# Which thickness of a film with (111) faces gives NbCo3 (Cu3Au type) the wanted density of states near the Fermi level

PBE calculations in VASP are used to find the thickness of a film with (111) faces that gives NbCo3 (Cu3Au type) a density of states near the Fermi level of 1.73 states/eV per atom. A result within 0.02 states/eV per atom counts as a match. Structures were relaxed beforehand with PBEsol. Only 6.2, 8.3, 10.3 and 12.4 Å can be used as settings.

The first run, at 12.4 Å, gives 1.36 states/eV per atom. An extreme setting was tried first. The value it gave was too low. Only one direction is left open. With 10.3 Å, the value is 1.40 states/eV per atom. The last change moved the value the right way. Going further, to 8.3 Å, gives 1.58 states/eV per atom. Still short of the target, though the last step helped. The search goes on to 6.2 Å. There the value is 1.73 states/eV per atom. The search ends here, after four runs. The result is within the tolerance.